**Locating a crystal with a given change in volume per atom among point defects in crystals that contain sulfur**

A change in volume per atom of 1.76 % is wanted, within 0.20 %. The candidates are 13 point defects in crystals that contain sulfur. Each is calculated in turn, with rev-vdW-DF2 in VASP 6.6.1. Earlier work provides distance to the site's neighbours for each candidate, as listed in the following table.

| candidate | crystal structure | defect | mean distance to neighbours (Å) |
|---|---|---|---|
| WMoTe3S | P3m1 | 8.33% I | 2.76 |
| W2Mo2Te3S5 | P3m1 | As-doped, cell of 36 atoms | 2.59 |
| TaWSe2S2 | P3m1 | 12.5% P | 2.43 |
| TaWTeS3 | P3m1 | Sb-doped, cell of 24 atoms | 2.65 |
| Ga2SeS | P-6m2 | 25% Br | 2.77 |
| PdPtSe2S2 | P-1 | 12.5% Br | 2.69 |
| ZnCdHgS3 | C2 | Ga-doped, cell of 24 atoms | 2.34 |
| Ga3InSe3S | P3m1 | Al-doped, cell of 32 atoms | 2.43 |
| TiS3 | P2_1/m | Bi-doped, cell of 32 atoms | 2.52 |
| MnPS3 | C2/m | Sn-doped, cell of 30 atoms | 2.85 |
| HfSnS4 | P3m1 | Sc-doped, cell of 24 atoms | 2.57 |
| Pt3Te2Se2S2 | P3m1 | N-doped, cell of 36 atoms | 2.22 |
| Pt2Se3S | Pm | Ga-doped, cell of 24 atoms | 2.56 |

The choice is guided by earlier results for point defects in crystals that contain sulfur. In these, a larger distance to the site's neighbours mostly went with a larger change in volume per atom.

The first candidate is PdPtSe2S2 with 12.5% Br. Its change in volume per atom comes out as 0.51 %. The result is too low. A larger distance to the site's neighbours is therefore sought. Sn-doped MnPS3 is chosen (2.85 Å), and it gives 4.31 %. A linear estimate points to a distance to the site's neighbours of about 2.74 Å. Among the remaining crystals, WMoTe3S with 8.33% I is closest (2.76 Å). For it, −0.30 % is found. A straight line through the last two results puts the target at a distance to the site's neighbours of about 2.80 Å. Of the crystals left, Ga2SeS with 25% Br comes nearest, with 2.77 Å. It gives 1.75 %. With Ga2SeS with 25% Br, the target is reached: 1.75 %. The search is complete after four runs.